At what biaxial strain in the (010) plane would the density of Ti2NbN3 (Immm) reach 6.624 g/cm³, within 0.020 g/cm³? Calculations with PET-MAD-S 1.6 in UPET were used to find out. Only a fixed set of settings was available for the simulations: -3, -2, -1 and 0 %.

The initial run was made at -3 % and gave 6.743 g/cm³.

With the current value too high, the search drew on a basic fact: stretching a crystal usually lowers its density. Following it, the next run was made at -1 % and gave 6.534 g/cm³.

Fitting a straight line to the last two runs gave an estimate of about -1.9 %. The closest available setting was -2 %, and it yielded 6.637 g/cm³.

With that, the target of 6.624 g/cm³ was met, and the search stopped.

Each run mentioned above is listed here in the order in which it was done.

| strain (%) | density (g/cm³) |
|---|---|
| -3 | 6.743 |
| -1 | 6.534 |
| -2 | 6.637 |